Problem: determine the biaxial strain in the (0001) plane that gives SiO2 (P3_221) a maximum zone-centre phonon frequency without LO shift of 1170.1 cm⁻¹ ± 0.9 cm⁻¹. Method: non-SCC DFTB, as run in DFTB+. Runs can be carried out at -2, -1, 0, +1 and +2 %, and at no other setting.

At 0 %, the starting point, the result is 1177.8 cm⁻¹. The value is too high. To learn which way it moves, a second run is made at +2 %, and the result is 1187.7 cm⁻¹.

A linear estimate gives about −1.6 %. The next run uses the nearest available setting, −2 %, and yields 1170.0 cm⁻¹. This is within the tolerance, so the search ends.